Finding the biaxial strain in the (0001) plane that gives ZnCdSn2O6 (R3) a chosen density

Calculations with PET-OMAD-S in UPET 0.3.1 are used to find out at which biaxial strain in the (0001) plane the density of ZnCdSn2O6 (R3) equals 7.14 g/cm³, within 0.01 g/cm³. Only the following settings are available for runs: -2.4, -1.6, -0.8 and 0 %.

The first run, at -1.6 %, gives 7.09 g/cm³. At this stage the value is too low. Physics helps with the next step: stretching a crystal usually lowers its density. We therefore choose -2.4 %, which gives 7.14 g/cm³. Since this is within the tolerance, the search is finished after two runs.